This search finds the biaxial strain in the (001) plane for which InCuAgSn (Pm) reaches an in-plane stress of 1.00 GPa, with a tolerance of 0.20 GPa. Runs use PBEsol in VASP. The answer must come from runs at -2.4, -1.2, +1.2 and +2.4 %, since these are the only settings that can be computed.

The search begins at −1.2 %, with a result of −1.03 GPa. More stretching needs more tensile stress. As the value is too low, +2.4 % is the next setting to try. It gives 1.94 GPa. A linear estimate from the last two runs puts the target at about +1.3 %. The run at +1.2 %, the closest setting, gives 1.03 GPa. With this result inside the tolerance, the search ends. It took three runs.